### A search among crystals that contain germanium for a chosen band gap

The question was which of 12 crystals that contain germanium had a band gap of 0.411 eV, within 0.100 eV. The band gap was calculated with r2SCAN+D3(BJ) in VASP, one candidate at a time.

For each candidate, the mean nearest-neighbour distance was available from previous calculations, as the table shows.

```
candidate	structure	mean nearest-neighbour distance (Å)
Mg4SiGe	R-3m	2.7257
Ge3SnO8	Cmmm	1.9053
MgGeAs2	Pna2_1	2.4579
InGeTe3	R-3	2.6303
MgGeN2	R-3m	2.0669
GeSeS	C2/m	2.4548
Ge3Bi2O9	P6_3/m	1.8000
In2Ge4O11	P-1	1.7836
GeS2	CdI2 type	2.4008
GeSnBi4Te8	Cm	3.0217
GeSnSe4	P-3m1	2.6376
GePBr	P6_3mc	2.5154
```

The selection was guided by earlier results for crystals that contain germanium, in which the band gap was mostly smaller where the mean nearest-neighbour distance was larger.

1. For MgGeN2, the first candidate, the band gap was 3.112 eV.
2. Since the result was too high, the search moved to GeSnBi4Te8, a crystal with a larger mean nearest-neighbour distance of 3.0217 Å. Its value was 0.268 eV.
3. Too low a value led to Mg4SiGe, whose mean nearest-neighbour distance of 2.7257 Å was smaller. The calculation gave 0.399 eV.

This crystal matched the target, and the search was complete after three runs.